**Screening crystals of space group Cm for a target maximum zone-centre phonon frequency without LO shift**

One at a time, candidates from 14 crystals of space group Cm are calculated with PBE+D3(BJ) in VASP 6.6.1, until one shows a maximum zone-centre phonon frequency without LO shift of 438 cm⁻¹ within 10 cm⁻¹. The following values of mean nearest-neighbour distance come from earlier calculations on the candidates.

| candidate | mean nearest-neighbour distance (Å) |
|---|---|
| GaInSeS | 2.4488 |
| Ga4Te2SeS | 2.4723 |
| WMoSe3S | 2.4673 |
| WMoTe4 | 2.7184 |
| ZrHf2Se3S3 | 2.5771 |
| P4SeS5 | 2.2292 |
| In4Se3S | 2.6153 |
| As4P3Br3 | 2.5056 |
| Al4Te2SeS | 2.4604 |
| MgSn3O4 | 2.1023 |
| WMoO4 | 2.0354 |
| Sn2SeS3 | 2.6058 |
| MgSn5O6 | 2.1296 |
| AlInSe3 | 2.5311 |

In earlier results for crystals of space group Cm, mean nearest-neighbour distance and maximum zone-centre phonon frequency without LO shift have mostly moved in opposite directions, a larger mean nearest-neighbour distance going with a lower maximum zone-centre phonon frequency without LO shift. This helps decide which candidate to try.

1. The calculation for In4Se3S, the first candidate, gives 270 cm⁻¹.
2. That is too low, so a crystal with a smaller mean nearest-neighbour distance comes next: GaInSeS, whose mean nearest-neighbour distance is 2.4488 Å. It gives 300 cm⁻¹.
3. The value falls short of the target. Next is P4SeS5, which has a smaller mean nearest-neighbour distance (2.2292 Å), and it gives 443 cm⁻¹.

P4SeS5 meets the target with 443 cm⁻¹. The search took three runs.